# Crystals that contain arsenic screened for a target volume per atom

We seek, among 9 crystals that contain arsenic, a crystal with a volume per atom of 26.372 Å³. A deviation of 0.300 Å³ is accepted. Each candidate is calculated separately with MACE-MPA-0, using MACE.

The mean atomic mass requires no new calculation. The table shows it for every candidate.

| candidate | structure | mean atomic mass (u) |
|---|---|---|
| Zn2AsBr | R-3m | 71.40 |
| Ga3In3As5P | Cm | 79.93 |
| In3B2As3P2 | R3m | 65.28 |
| Al3Ga4InAs8 | R3m | 67.13 |
| SrNi2As2 | P4/nmm | 70.97 |
| KCa4AsO3 | P-6m2 | 35.81 |
| GaInAsN | Pc | 68.37 |
| GaIn3As3P | Amm2 | 83.74 |
| Ga3InSbAs2P | Pmm2 | 78.32 |

Among crystals that contain arsenic, a higher mean atomic mass mostly goes with a larger volume per atom. We use this to guide the search.

The first candidate is SrNi2As2. Its volume per atom comes out as 17.598 Å³. This is too low. The next candidate should have a higher mean atomic mass. We take GaIn3As3P, with a mean atomic mass of 83.74 u. It gives 27.452 Å³. A linear estimate from the last two results points to a mean atomic mass near 82.34 u. The closest candidate left is Ga3In3As5P, with 79.93 u. Its value is 26.258 Å³. This crystal meets the requirement, and the search ends.